Calculations with CHGNet 0.3.0 in the chgnet package serve to determine the shear strain between [001] and [110] at which BaTiO3 (cubic perovskite) reaches a mean nearest-neighbour distance of 2.1840 Å, within 0.0007 Å. The accessible settings are limited to 0, +1.8, +3.6 and +5.4 %, and no intermediate values can be run.

The search starts at 0 %, which gives 2.1853 Å. With the first run at the end of the available range and its result too high, all remaining candidates lie on one side. +3.6 % is tried next and gives 2.1783 Å. The results at 0 % and +3.6 % lie on either side of the target. A run at +1.8 %, between them, gives 2.1818 Å. None of the available settings gives a result within the tolerance. The target of 2.1840 Å falls between the results of the neighbouring settings 0 % and +1.8 %. 0 % is the closer of the two, with 2.1853 Å, and a straight line between both results meets the target at about +0.7 %.